## Searching among crystals of space group C2/m for a target minimum direct gap

Which of the 9 crystals of space group C2/m reaches a minimum direct gap of 1.38 eV, within 0.10 eV? The candidates are calculated in turn with LDA, using Elk. The calculations use structures that had previously been relaxed with PBE+D3(BJ). The candidates and their known mean atomic mass are as follows.

```
candidate  mean atomic mass (u)
LiAsBr4                   66.91
CdHgCl4                   75.80
InS                       73.44
ZnCdCl4                   53.27
AlCl3                     33.33
MgCdCl4                   46.42
ZrSeS                     67.42
SnSeS                     76.58
LiAsI4                    98.24
```

For crystals of space group C2/m, earlier results indicate that a higher mean atomic mass mostly goes with a smaller minimum direct gap, and the choice of candidates is guided by this. For CdHgCl4, taken first, the result is 2.31 eV. The result exceeds the target. The next candidate therefore has a higher mean atomic mass: LiAsI4 (98.24 u), which gives 1.37 eV. The result falls within the tolerance, and the search among the crystals stops here after two runs.